**Finding the strain along [010] under uniaxial stress at which Pd3P (Pnma) has the desired volume per atom**

This search concerns Pd3P (Pnma): which strain along [010] under uniaxial stress brings its volume per atom to 14.13 Å³, within 0.01 Å³? Each run is a calculation with PET-OMAD-S in UPET. Calculations are possible at -1.6, -0.8, 0, +0.8 and +1.6 % and at no other settings.

Starting at 0 %, the result is 14.20 Å³. As stretching a crystal usually gives it more volume, and the present result is too high, the setting -0.8 % lies on the appropriate side. Its run gives 14.16 Å³.

A straight line through the last two runs reaches the target at about -1.40 %. The nearest setting available is -1.6 %, which gives 14.13 Å³. The target is 14.13 Å³, and this result falls within the tolerance. The search ends after three runs.